The question here is at which biaxial strain in the (001) plane the band gap of Rb2S (antifluorite) comes within 0.005 eV of 2.061 eV. I answered it with PBE calculations in FLEUR MaX-R8.1. Before the calculations, the crystal structures had been relaxed with PBEsol. My runs can be set up at -1.6, -0.8, 0, +0.8 and +1.6 % and nowhere else.

I started at 0 %, which gives 2.121 eV.

The value is too high. With a single run the direction is not yet clear, so I tried -0.8 % next, which gives 2.137 eV.

The step took the result away from the target, so I tried +0.8 % instead, which gives 2.089 eV.

Drawing a straight line through the last two points puts the target at about +1.73 %. At +1.6 %, the closest available setting, the result is 2.058 eV.

The result meets the target of 2.061 eV within the tolerance, so the search ends after four runs.